**Target heat capacity at 300 K of LiCoO2 (R-3m) and the pressure that yields it**

We search for the pressure at which the heat capacity at 300 K of LiCoO2 (R-3m) reaches 17.8 J/(K·mol of atoms) within 0.1 J/(K·mol of atoms), using PBEsol calculations in VASP. The available settings are limited to 0, 5, 10 and 15 GPa.

A first run at 0 GPa gives a value of 18.2 J/(K·mol of atoms).

Since the first run starts from the edge of the range and gives too high a value, the search can only move one way. The run with 5 GPa follows and gives 17.7 J/(K·mol of atoms). With 17.7 J/(K·mol of atoms) at 5 GPa, the target of 17.8 J/(K·mol of atoms) is met.